# Which of the crystals that contain niobium had the wanted degree of spin polarisation near the Fermi level

To find which of 11 crystals that contain niobium reached a degree of spin polarisation near the Fermi level of 50.61 %, within 3.00 %, candidates were calculated singly with PBE in CP2K. The atomic positions and cells came from an earlier relaxation with PBEsol. The known mean atomic mass of the candidates is shown in the following table.

```
candidate   structure  mean atomic mass (u)
NbVO4           I-4m2                 34.64
Li2NbOsO6         R-3                 39.30
NbCrCN            R3m                 42.73
NbMn2RuO6          R3                 39.98
Sr2NbRuO6        C2/m                 46.52
NbVO4            Cmmm                 34.64
NbAlCo2        P4/mmm                 59.44
TiNbCo4         F-43m                 62.75
NbFeCoSi        F-43m                 58.94
Hf2Nb2CrN5     I4/mmm                 66.48
Nb2MnB2        P4/mbm                 52.47
```

Previous calculations on crystals that contain niobium had shown a tendency for the degree of spin polarisation near the Fermi level to be lower when the mean atomic mass was higher. That tendency guided which candidate came next.

First came NbMn2RuO6, and its degree of spin polarisation near the Fermi level turned out to be 99.91 %. With the result too high, the next pick was NbFeCoSi, whose mean atomic mass was higher at 58.94 u. It gave 89.65 %. The value was too high, pointing to a higher mean atomic mass. The next candidate, Hf2Nb2CrN5 with 66.48 u, gave 16.15 %. The last two points, on a straight line, placed the target at a mean atomic mass of about 62.94 u. Among those left, TiNbCo4 with 62.75 u came closest. Its result was 14.44 %. With TiNbCo4, the result drifted away from the target, showing that the mean atomic mass was not the whole story. The search carried on. Since the value was below the target, NbAlCo2 was tried next, with a lower mean atomic mass of 59.44 u. The result was 49.92 %. The match was close enough to 50.61 %, and the search among the crystals ended with this one.